Target: a density of 4.2 g/cm³ for GaP (zinc blende), give or take 0.1 g/cm³. The setting to find is the share of P replaced by As. Calculations are done with SCAN in VASP 6.6.1. The available settings are 0, 50, 75 and 100 %. There are no runs at any other setting.

At 75 %, the result is 5.0 g/cm³. That is too high, and one run does not tell us which way to go. So a second run at 0 %: it gives 4.1 g/cm³. That is close enough to 4.2 g/cm³, within the tolerance, so the search ends after two runs.